**Screening crystals that contain yttrium by formation energy**

Which of 9 crystals that contain yttrium has a formation energy of −3.3407 eV/atom, within 0.1000 eV/atom? Each candidate is calculated in turn. The calculations use PBE in CP2K.

For each candidate, the mean nearest-neighbour distance is known from previous calculations. The table collects these values.

| candidate | structure | mean nearest-neighbour distance (Å) |
|---|---|---|
| YAuAs2 | P4/nmm | 2.862 |
| YAlInP3 | I4mm | 2.605 |
| YNbO4 | Imm2 | 1.953 |
| KYCuO3 | Imm2 | 2.081 |
| Y2Ti2O7 | C2/m | 1.915 |
| YAl2InN4 | P-42m | 2.016 |
| YGa2InN4 | P2/m | 2.112 |
| LaYTa2O8 | C2 | 1.972 |
| Y2Re4Si2BC | C2/m | 2.229 |

Among crystals that contain yttrium, a larger mean nearest-neighbour distance mostly goes with a higher formation energy. Earlier results show this. The choice of candidate follows from it.

The opening candidate is KYCuO3, with a result of −1.8713 eV/atom.

Too high. The next pick is Y2Ti2O7, whose mean nearest-neighbour distance is smaller, at 1.915 Å. The result is −3.3462 eV/atom.

It matches the target of −3.3407 eV/atom. The search stops after two runs.